**The Fermi velocity of LaH2 (fluorite) as a function of pressure, and where it hits the target**

This search concerns LaH2 (fluorite): which pressure gives a Fermi velocity of 5.277 ×10⁵ m/s, within 0.020 ×10⁵ m/s? Each run is a PBEsol calculation in SIESTA. We can only run the calculations at 0, 2.5, 5 and 10 GPa.

The first run, at 5 GPa, gives 5.486 ×10⁵ m/s.

Since the value is too high and one run cannot tell the direction, we also run at 2.5 GPa. The result is 5.386 ×10⁵ m/s.

Following a straight line through the two latest results, the target should lie near −0.2 GPa. The run at 0 GPa, the nearest setting, gives 5.282 ×10⁵ m/s.

The result matches the target within the tolerance, so we stop here.